Here, 11 crystals of four elements are candidates, and the task is to find one whose band gap is 0.309 eV, within 0.030 eV. Band gap is calculated for each in turn with r2SCAN+D3(BJ) in GPAW. Values of the volume per atom from earlier calculations are collected below for all candidates.

```
candidate    structure  volume per atom (Å³)
NbW3SeS7          P3m1                 18.52
AlInSbAs          Pmm2                 28.19
ZnHgSeS           P3m1                 23.98
K2CaH2Br2       P4/mmm                 28.30
TaMoSn2S8         Pmm2                 21.09
Mo4TeSe3S4          Pm                 19.67
SiSn3Se4S4       P-3m1                 23.26
HfTiSe2S2         P3m1                 22.11
CdHgSeS           P3m1                 27.12
Bi5SbTe5Se4       P3m1                 31.71
MgCdPI            P3m1                 30.70
```

Earlier results for crystals of four elements show that those with a larger volume per atom mostly have a larger band gap, and this guides the choice.

1. First, Bi5SbTe5Se4 is calculated, giving 0.550 eV.
2. Too high. Next comes MgCdPI, whose volume per atom is smaller at 30.70 Å³, and it gives 0.839 eV.
3. Contrary to the rule of thumb, the value for MgCdPI is further from the target, so more than volume per atom matters. The search proceeds. Since the result is too high, AlInSbAs is chosen for its smaller volume per atom (28.19 Å³). It gives 0.654 eV.
4. A straight line through the last two results puts the target at a volume per atom of about 23.51 Å³. Of those left, SiSn3Se4S4 comes nearest (23.26 Å³), and it gives 0.682 eV.
5. The result for SiSn3Se4S4 moved away from the target, against the rule of thumb, so volume per atom is not all that counts. The search goes on. HfTiSe2S2 follows, as its volume per atom of 22.11 Å³ is smaller and the last result was too high. The result is 0.304 eV.

The search is complete, since this crystal's result is within the tolerance.